## Tuning the refractive index of MgCdS2 (Cm) by share of S replaced by Te

The aim is to find the share of S replaced by Te that brings the refractive index of MgCdS2 (Cm) to 2.25, to within 0.02. Calculations use r2SCAN in the unnamed code. Runs can only be done at 0, 25, 50, 75 and 100 %.

A first run at 100 % returns 2.46. Because the first run already sat at one end of the range and came out too high, the search can only move to one side. With 50 %, the result is 2.34. The direction was right, so we push on to 25 %, which gives 2.24. This lies within the tolerance of the target, so the search ends after three runs.